Calculations with rVV10 in VASP, one candidate at a time, are used to find which of 10 crystals that contain germanium has a volume per atom of 29.06 Å³, allowing 0.40 Å³.

The table below lists the mean atomic mass of each candidate, which is already known.

| candidate | mean atomic mass (u) |
|---|---|
| GeSnSe2 (Pmc2_1) | 87.3 |
| GaGe2SbTe5 (P3m1) | 108.3 |
| SrMoGeO6 (P312) | 39.1 |
| GeSb4Te7 (P-3m1) | 121.1 |
| Ge3PbSe4 (Pm) | 92.6 |
| GeBiSbTe4 (R3m) | 130.5 |
| Ga4GeTe7 (P-3m1) | 103.7 |
| Ge2SeS (Pmn2_1) | 64.1 |
| Sc4GeTe7 (P-3m1) | 95.5 |
| GeSnTe2 (Pmn2_1) | 111.6 |

The choice is guided by a trend seen in earlier results for crystals that contain germanium: those with a higher mean atomic mass mostly have a larger volume per atom as well.

1. The first candidate is Ge2SeS, and its volume per atom comes out at 23.56 Å³.
2. The result falls short, which calls for a crystal with a higher mean atomic mass. The choice falls on GeSnSe2, at 87.3 u, and the calculation gives 27.00 Å³.
3. On a linear estimate from the last two results, the target lies at a mean atomic mass near 101.2 u. Ga4GeTe7, with 103.7 u, is the closest of the remaining crystals and gives 28.47 Å³.
4. A linear estimate places the target at a mean atomic mass of around 110.3 u, so the next candidate is GeSnTe2, whose mean atomic mass is 111.6 u. It gives 32.12 Å³.
5. Joining the last two results with a straight line points to a mean atomic mass of about 105.0 u. Among those still untried, GaGe2SbTe5 (108.3 u) is nearest, and its result is 30.11 Å³.

The search closes here with nothing found. The results so far, read together with the rule that guided each choice, place the wanted mean atomic mass between 103.7 u and 108.3 u. No candidate left to try lies in that range, and the closest any result came was Ga4GeTe7's 28.47 Å³.